# Which share of Se replaced by O gives Sn3Se4S2 (single layer) the wanted lattice parameter a

At what share of Se replaced by O does the lattice parameter a of Sn3Se4S2 (single layer) come to 6.2406 Å within 0.0400 Å? I determined this with PBE calculations in CP2K. The available runs cover 0, 25, 50, 75 and 100 % and nothing in between.

The first run, at 25 %, gives 6.4590 Å. That is too high, and one run does not tell me which way to go, so I try 75 % next. It gives 6.0738 Å. From a straight line through the last two runs I expect the target near 53 %, so I go to 50 %, the closest available. The result is 6.2465 Å. That is within the tolerance, so I ended the search here after three runs.